Goal: one of 11 crystals that contain palladium with a density of states near the Fermi level of 0.60 states/eV per atom, within 0.01 states/eV per atom. Candidates are calculated singly with rev-vdW-DF2 in Quantum ESPRESSO. The mean atomic mass of all candidates is known beforehand. It is given in the following table.

| candidate | mean atomic mass (u) |
|---|---|
| PdPtTeS (R3m) | 115 |
| PdPb2 (I4/mmm) | 174 |
| PdMoTe4 (P-3m1) | 119 |
| HfPdTe4 (P2/m) | 133 |
| PdReTe4 (P-3m1) | 134 |
| PdPtS2 (R3m) | 91 |
| Nb2PdS6 (C2/m) | 54 |
| PdPtTe4 (P2/m) | 135 |
| PdSe2 (CdI2 type) | 88 |
| ZrPdTe4 (P2/m) | 118 |
| ZrPdSe4 (P2/m) | 86 |

In earlier results for crystals that contain palladium, the density of states near the Fermi level was mostly higher when the mean atomic mass was higher. This guides the search.

I start with ZrPdSe4, which gives 0.30 states/eV per atom. That is too low, so I take a crystal with a higher mean atomic mass next: PdPtTe4, whose mean atomic mass is 135 u. It gives 0.46 states/eV per atom. The result is below the target. Next is PdPb2, with a higher mean atomic mass of 174 u, which gives 0.60 states/eV per atom. The result lies within the tolerance, so this crystal is the one sought.